One candidate at a time, r2SCAN calculations in VASP give the minimum optical phonon frequency of 9 crystals of space group P3m1 until one reaches 240.0 cm⁻¹, within 8.0 cm⁻¹.

Known in advance, the mean atomic mass of each candidate is listed below:

```
candidate  mean atomic mass (u)
ScInN2                    46.95
SiC2                      17.37
MgSiN2                    20.10
CdHg2Te2S                133.47
TiTaC                     80.28
Hg4Te3Se                 158.02
Hg4TeSe2S                140.00
MgCd2O3                   49.52
Cd2TeSe                  107.85
```

In earlier results on crystals of space group P3m1, mean atomic masses and minimum optical phonon frequencies mostly move in opposite directions: a higher mean atomic mass, a lower minimum optical phonon frequency. That guides the choice.

1. CdHg2Te2S comes first, with a minimum optical phonon frequency of 15.0 cm⁻¹.
2. Too low. A crystal with a lower mean atomic mass comes next: MgSiN2, at 20.10 u. It gives 219.2 cm⁻¹.
3. The last result is below the target, so the search moves to a lower mean atomic mass. SiC2, with 17.37 u, gives 238.7 cm⁻¹.

With this result, the crystal sought is identified.